### Screening of crystals of two elements for a target maximum zone-centre phonon frequency without LO shift

To identify which of 15 crystals of two elements reaches a maximum zone-centre phonon frequency without LO shift of 393.04 cm⁻¹ within 20.00 cm⁻¹, the maximum zone-centre phonon frequency without LO shift is calculated candidate by candidate with PET-OMAD-S as implemented in UPET 0.3.1.

The following table lists the candidates together with their mean nearest-neighbour distance, taken from earlier calculations.

| candidate | structure | mean nearest-neighbour distance (Å) |
|---|---|---|
| W3Si | Pm-3n | 2.523 |
| RbO2 | I4/mmm | 1.802 |
| HfCo2 | cubic Laves | 2.531 |
| TiGe | NiAs type | 2.596 |
| Pt5S4 | P2_1/c | 2.340 |
| GaCo | CsCl type | 2.460 |
| Mg5Cd | C2/m | 3.080 |
| Ga4C3 | R-3m | 2.009 |
| AgI | rock salt | 2.993 |
| AlNi | P2_13 | 2.392 |
| SiGe7 | P-43m | 2.426 |
| Pd8Mo | I4/mmm | 2.680 |
| TaNi2 | I4/mmm | 2.569 |
| GaIr | CsCl type | 2.615 |
| AlC | P6_3/mmc | 2.001 |

The choice of candidates was guided by earlier results for crystals of two elements, according to which those with a larger mean nearest-neighbour distance mostly show a lower maximum zone-centre phonon frequency without LO shift.

1. The search is begun with RbO2, giving 1187.20 cm⁻¹.
2. To lower the result, a crystal with a larger mean nearest-neighbour distance is selected: Pd8Mo (2.680 Å). Its calculation yields 217.15 cm⁻¹.
3. From a straight line through the last two points, the target is expected near a mean nearest-neighbour distance of 2.521 Å. Among those remaining, W3Si (2.523 Å) is nearest, and its calculation gives 323.16 cm⁻¹.
4. Linear estimation based on the previous two results points to a mean nearest-neighbour distance of about 2.420 Å. Accordingly, SiGe7, with 2.426 Å, is calculated next, giving 370.46 cm⁻¹.
5. A straight-line estimate through the latest two results gives a mean nearest-neighbour distance of about 2.380 Å. Of the candidates not yet calculated, AlNi lies nearest, at 2.392 Å, and yields 388.33 cm⁻¹.

The target of 393.04 cm⁻¹ is reached within the tolerance, and the search was completed after five runs with this crystal.